We're looking through 16 crystals of four elements for a band gap of 2.17 eV, with a tolerance of 0.09 eV. The band gap of each candidate is calculated with revTPSS in VASP as we go. For the structures, we used ones already relaxed with PBE, a separate method from the one used here. Already known for each candidate is its mean atomic mass, shown below.

\begin{tabular}{lr}
\hline
candidate & mean atomic mass (u) \\
\hline
AlGaIn2Sb4 (P-4m2) & 101.7 \\
Mg2SiSnN4 (C2) & 31.4 \\
Ta3Nb2VN6 (P3) & 72.0 \\
Al3Ga2Sb4As (R3m) & 78.2 \\
BaPbSO2 (P4/mmm) & 81.7 \\
NaBiCl2F2 (P4mm) & 56.8 \\
ZrHfW2Si2 (P-62m) & 115.6 \\
Zn2GeSnS6 (R3) & 51.4 \\
AlFeBi2O6 (Amm2) & 59.7 \\
SrTiAl2O6 (Imm2) & 28.5 \\
ScAlBN3 (P3m1) & 20.8 \\
VInSi2S2 (P4mm) & 47.7 \\
RbZr2InO6 (I-42m) & 47.9 \\
AlGaIn2S6 (R3) & 51.9 \\
Li2V3MnO8 (R3m) & 25.0 \\
Si2Ge2PbC (P3m1) & 70.1 \\
\hline
\end{tabular}

Here is what guides the choice: among crystals of four elements, a higher mean atomic mass mostly goes with a smaller band gap, going by earlier results. The first candidate is AlGaIn2S6, and it gives 0.93 eV. This undershoots. The search turns to ScAlBN3, whose mean atomic mass is lower at 20.8 u. The result is 2.18 eV. Here we have it: this crystal is the one we wanted.